Goal: a formation energy of −0.575 eV/atom, within 0.040 eV/atom, among 10 crystals that contain palladium. Candidates are run singly with PBEsol in Quantum ESPRESSO.

Earlier calculations provide the following volumes per atom for the candidates.

```
candidate           volume per atom (Å³)
TiPdSi2 (P2_1/m)                   14.68
Ag2PdPbO4 (I-4m2)                  13.40
Ba2HgPdO4 (P4/mmm)                 19.10
PdPbO2 (Imma)                      14.92
AuPdSn8 (C222)                     24.12
CuPd (CsCl type)                   12.98
PdPt3 (R-3m)                       14.85
CoNiPd (P3m1)                      12.04
ZrTiPd2Si4 (Pm)                    15.20
CoNi2Pd3 (Amm2)                    12.78
```

In earlier results for crystals that contain palladium, the volume per atom and the formation energy mostly move in opposite directions. A candidate with a larger volume per atom is therefore expected to have a lower formation energy.

CuPd is calculated first and gives −0.114 eV/atom. ZrTiPd2Si4 follows, chosen for its larger volume per atom of 15.20 Å³. Result: −0.583 eV/atom. That meets the target within the tolerance. This crystal is the one sought, and the search ends here.